The aim is to find the strain along [001] under uniaxial stress at which the volume per atom of SrS (rock salt) reaches 27.968 Å³, to within 0.020 Å³. This is answered with PBE calculations in SIESTA. Calculations can be run only at the following settings: -1, -0.5, 0, +0.5 and +1 %.

The first run, at +1 %, gives 28.259 Å³.

It is known that stretching a crystal usually gives it more volume. With the present value too high, the search therefore moves to 0 %, which returns 28.059 Å³.

A straight line through the last two runs reaches the target at about -0.46 %. The nearest available setting is -0.5 %, which gives 27.961 Å³.

This is within tolerance of the target, so the search ends here.